Calculations with PBE in CP2K 2026.2 are used to find at which biaxial strain in the (100) plane the in-plane stress of TiSi (Cmmm) comes to 4.4 GPa, within 0.4 GPa. The available settings are -2.4, -1.2, +1.2 and +2.4 %. No other settings can be run.

First run: -1.2 %, giving -2.3 GPa. The current result is too low. It is known that more stretching needs more tensile stress. This points to +1.2 %, which gives 2.2 GPa. A straight line through the last two runs reaches the target at about +2.4 %. The nearest available setting is +2.4 %. It gives 4.4 GPa. This value is within the tolerance of the target. The search took three runs in total.